### Which biaxial strain in the (111) plane gives the wanted volume per atom for CdO (rock salt)

Target: a volume per atom of 13.32 Å³ for CdO (rock salt), within 0.02 Å³. The setting to vary is the biaxial strain in the (111) plane. All runs use PBE+D3(BJ) in CP2K. The search is limited to -1.5, -0.75, 0, +0.75 and +1.5 %. Runs cannot be made at any other setting.

The first run is at +0.75 %. It gives 13.51 Å³.
The value so far is too high. It is known that stretching a crystal usually gives it more volume. The next setting is therefore −0.75 %. It gives 13.31 Å³.
The target is met. The search ends here, after two runs.